Which of 14 crystals that contain indium has a bulk modulus of 178.04 GPa, within 5.00 GPa? The bulk modulus is calculated for one candidate at a time with PET-MAD-S 1.6 in UPET.

Earlier calculations give the volume per atom of every candidate, as set out in the following table.

```
candidate           volume per atom (Å³)
Al6InSb5As2 (Imm2)                28.308
Ga5InN6 (Cm)                      12.029
GaIn5Sb3AsP2 (Pm)                 29.576
AlGaInN3 (Pmm2)                   12.276
AlGaIn2B2As6 (Cm)                 21.020
Ti6AlInC2 (Fm-3m)                 14.799
AlIn4P5 (Cm)                      24.561
Al2Ga2InSb5 (R3m)                 30.351
AlGa2InSb4 (R3m)                  30.572
In6AsP5 (P3m1)                    26.147
AlGaIn2SbAs3 (Pm)                 26.961
InBSbAs (Pm)                      22.857
Al2In4Sb5P (P3m1)                 31.449
Ga2InSbAsP (Pmm2)                 25.457
```

In earlier results for crystals that contain indium, those with a larger volume per atom have mostly shown a lower bulk modulus. The search makes use of this.

The first calculation, for AlGa2InSb4, yields 46.76 GPa. With the result below the target, Ga5InN6 follows, having a volume per atom of 12.029 Å³, which is smaller. Its result is 179.73 GPa. With the target of 178.04 GPa met within the tolerance, the search ends here, after two runs, with this crystal.